For PbTe (rock salt), the question is which strain along [001] under uniaxial stress brings the density to 7.855 g/cm³, within 0.007 g/cm³. This is answered by calculations with PET-MAD-S 1.6 in UPET. Runs are limited to 0, +0.5, +1 and +1.5 %, and no intermediate settings are available.

At 0 %, the starting point, the result is 7.909 g/cm³. Physically, stretching a crystal usually lowers its density. As the value so far is too high, the next run was made with +1 %, which yields 7.841 g/cm³.

The runs at 0 % and +1 % fall on either side of the target, so we continue at +0.5 %, between them, and find 7.876 g/cm³. The settings +0.5 % and +1 % are neighbours, and their results bracket the target of 7.855 g/cm³. Neither result is within the tolerance, so no setting satisfies the search. The best available is +1 %, which gives 7.841 g/cm³, while a linear estimate places the target at about +0.80 %.